# On the pressure required for a given mean nearest-neighbour distance of MgSiO3 (R-3)

The question considered here is which pressure gives MgSiO3 (R-3) a mean nearest-neighbour distance of 1.803 Å, to within 0.001 Å. It is answered with PBEsol calculations carried out in VASP. The set of settings at which calculations were possible is limited to 0, 3, 6, 9 and 12 GPa.

At 0 GPa, the initial run yields 1.818 Å. The value obtained so far is too high. Since pressure usually brings the atoms closer together, the next run uses 3 GPa, which gives 1.810 Å. A straight line through the last two results reaches the target at about 5.6 GPa. The nearest available setting is 6 GPa, which gives 1.803 Å. The target is thus reached within the tolerance, and the search ends here.